Picking a crystal by its effective electron mass from crystals of three elements

Task: among 10 crystals of three elements, find one with an effective electron mass of 0.360 mₑ ± 0.010 mₑ. Each candidate is calculated separately with PBE in GPAW 26.7.0. Earlier calculations give the following band gaps for the candidates.

| candidate | structure | band gap (eV) |
|---|---|---|
| K5Br2Cl3 | C2/m | 4.566 |
| Zr3Si3N8 | P-6 | 2.115 |
| CdPbSe2 | R-3m | 0.429 |
| Li8Te3O | Pm-3m | 1.528 |
| GaB3P4 | P-43m | 0.345 |
| BaSrF4 | R-3m | 6.508 |
| Na3ClO | Pm-3m | 2.059 |
| AlInS3 | R3c | 1.390 |
| HfGeO4 | Pnc2 | 2.921 |
| GeSnO4 | F-43m | 1.758 |

Earlier results for crystals of three elements show that those with a larger band gap mostly have a larger effective electron mass. This guides the choice of candidates.

1. The calculation for GeSnO4, the first candidate, yields 0.273 mₑ.
2. Since that is too low, HfGeO4, with a larger band gap of 2.921 eV, is next. Result: 0.494 mₑ.
3. The linear estimate is a band gap of about 2.216 eV. Of the remaining candidates, Zr3Si3N8 comes closest with 2.115 eV, and it gives 0.458 mₑ.
4. Above the target. Next is Na3ClO, whose band gap is smaller at 2.059 eV, with a result of 0.358 mₑ.

It meets the target 0.360 mₑ, and the search ends with this crystal.